Candidates are 11 crystals of three elements. Want effective electron mass at 0.133 mₑ, within 0.030 mₑ. PBEsol in FLEUR, one at a time. Structures were relaxed beforehand with a different method, r2SCAN.

Below is the minimum direct gap for every candidate, taken from earlier calculations.

```
candidate                  minimum direct gap (eV)
ZrCoBi (half-Heusler)                         1.72
LiYS2 (I-42d)                                 3.06
Ca2MgO3 (P-3m1)                               4.29
ZnTlF3 (cubic perovskite)                     3.91
ScIn2N3 (Immm)                                1.23
Rb2AgI3 (P-3m1)                               2.30
ScInN2 (I4_1/amd)                             1.66
Al2SbAs (P-4m2)                               0.62
HfPbO3 (cubic perovskite)                     2.37
PbBrCl (P4/nmm)                               2.74
HfAlAu (half-Heusler)                         0.67
```

Among crystals of three elements, earlier results link a larger minimum direct gap to a larger effective electron mass in most cases. The choice follows this.

Run 1 is ScInN2. Its effective electron mass comes out at 0.198 mₑ. The value is too high. With a smaller minimum direct gap of 0.67 eV, HfAlAu is next and gives 0.315 mₑ. Result for HfAlAu went the wrong way. Minimum direct gap alone does not decide it. Continuing. Over target, so smaller minimum direct gap next. Candidate Al2SbAs, minimum direct gap 0.62 eV. Result: 0.123 mₑ. So this crystal meets the target of 0.133 mₑ. Search finished after three runs.